The task is to find the pressure at which AgW (CsCl type) has a mean nearest-neighbour distance of 2.774 Å, within 0.002 Å. The runs use MACE-MPA-0 in MACE. The set of possible settings is fixed. It consists of 0, 2, 4 and 8 GPa.

Start at 4 GPa. Result: 2.770 Å. Because pressure usually brings the atoms closer together and the current value is too low, the next setting to try is 0 GPa. This yields 2.790 Å. The target lies between the results at 0 GPa and 4 GPa. The next run is at 2 GPa, between them. It gives 2.780 Å. No setting meets the tolerance. 2 GPa and 4 GPa are neighbouring settings. The target 2.774 Å lies between their results, but neither result is close enough. The closer one is 4 GPa, with 2.770 Å. A straight line between the two results reaches the target at about 3.2 GPa.